The search varies the pressure until the volume per atom of GaBAs2 (R3m) matches 17.145 Å³ within 0.090 Å³, using LDA in SIESTA 5.4.2. Runs are possible at 0, 3, 6 and 12 GPa only.

Starting at 6 GPa, the calculation gives 16.893 Å³. The value so far is too low. Since pressure lowers the volume per atom, the search moves to 0 GPa, which gives 17.885 Å³. Since the results at 0 GPa and 6 GPa bracket the target, the search continues at 3 GPa, between the two. This gives 17.353 Å³. The settings 3 GPa and 6 GPa are neighbours, and the target of 17.145 Å³ lies between their results, but neither result falls within the tolerance. The closest is 3 GPa, with 17.353 Å³. A straight line between the two results reaches the target at about 4.4 GPa.